Which of 11 films with (001) faces has a minimum direct gap of 5.225 eV, within 0.100 eV? The minimum direct gap is calculated with PBE+D3 in CP2K, one candidate at a time. For each candidate, the mean nearest-neighbour distance is available from earlier calculations, as listed here.

| candidate | crystal structure | film | mean nearest-neighbour distance (Å) |
|---|---|---|---|
| MgCdO2(001) | – | 8 Å, Cd at the surface | 2.0936 |
| MgZnO2(001) | – | 8 Å, Zn at the surface | 2.0810 |
| MgO(001) | – | 8 Å, Mg at the surface | 2.0810 |
| Rb2KI3(001) | – | 10 Å, Rb at the surface | 3.4961 |
| CaSe(001) | rock salt | 14.7 Å | 2.9446 |
| GeO2(001) | P4_12_12 | 5.4 Å | 1.7153 |
| Cs2KI3(001) | – | 10 Å, Cs at the surface | 3.5204 |
| TeO2(001) | P4_32_12 | 7.4 Å | 1.9671 |
| KF(001) | rock salt | 13.5 Å | 2.6808 |
| KI(001) | – | 10 Å, K at the surface | 3.4967 |
| SnO2(001) | rutile | 8.0 Å | 2.0352 |

Among films with (001) faces, a larger mean nearest-neighbour distance mostly goes with a larger minimum direct gap, according to earlier results. This helps us choose the next candidate.

Our first choice is MgO(001), which gives 3.910 eV.

Since the value is too low, we look for a larger mean nearest-neighbour distance. KF(001), at 2.6808 Å, gives 5.292 eV.

That matches the target of 5.225 eV, and the search is complete.